At which biaxial strain in the (001) plane does the volume per atom of MnCoNi6 (P4/mmm) reach 10.49 Å³, within 0.01 Å³? Calculations with PBEsol in VASP answer this. Runs could be performed at -1.6, -0.8, 0, +0.8 and +1.6 % and at no other settings.

Starting at 0 %, the value obtained is 10.65 Å³. The value so far was too high. Since stretching a crystal usually gives it more volume, the next run moved to -0.8 %, which gave 10.57 Å³. The last two runs, joined by a straight line, point to about -1.60 %. The closest available setting, -1.6 %, gives 10.49 Å³. Since this is within the tolerance of the target value, the search was complete after three runs.